Target: a mean nearest-neighbour distance of 2.168 Å (tolerance 0.002 Å) for Ti2Ta2VC5 (R-3m), adjusted through the biaxial strain in the (0001) plane. Method: PBEsol, the unnamed code. The computed settings are restricted to -1.5, -0.75, 0, +0.75 and +1.5 %.

The first run, at 0 %, gives 2.154 Å.

The value obtained so far is too low, and stretching a crystal usually moves its atoms apart. The search therefore moved to +1.5 %, where the result is 2.169 Å. The result agrees with the target of 2.168 Å within the tolerance, so no further runs were made.